### Finding a crystal with a target effective electron mass among crystals of three elements

We want to find which of 12 crystals of three elements has an effective electron mass of 1.917 mₑ, within 0.090 mₑ. We calculate the effective electron mass for one candidate at a time with r2SCAN in the unnamed plane-wave code. We first relax all structures with PBEsol and then carry out the calculations on them.

Each candidate's band gap is known from earlier calculations. The values are as follows.

| candidate | band gap (eV) |
|---|---|
| HfSn2N4 (Pm) | 1.1 |
| WMoO6 (Amm2) | 1.7 |
| ScGaO3 (C2/m) | 4.2 |
| ZnSiO3 (Cm) | 1.7 |
| TiMnO4 (Pmn2_1) | 1.8 |
| Ge3Sn3N8 (C2) | 1.0 |
| LaNbO4 (Pmc2_1) | 3.2 |
| MgZnO2 (C2/m) | 2.9 |
| ZrSn2N4 (Pm) | 1.1 |
| Zr4TiO10 (R-3m) | 2.5 |
| Zn5Te3S2 (R3m) | 0.8 |
| AlGa4N5 (R3m) | 2.5 |

The choice follows a trend from earlier results. In crystals of three elements, the effective electron mass is mostly larger when the band gap is larger.

The search opens with ZnSiO3, which gives 0.337 mₑ.

Because the result is too low, we move to a larger band gap and choose LaNbO4 (3.2 eV). Its result is 1.883 mₑ.

That is close enough to 1.917 mₑ, and the search ends with this crystal.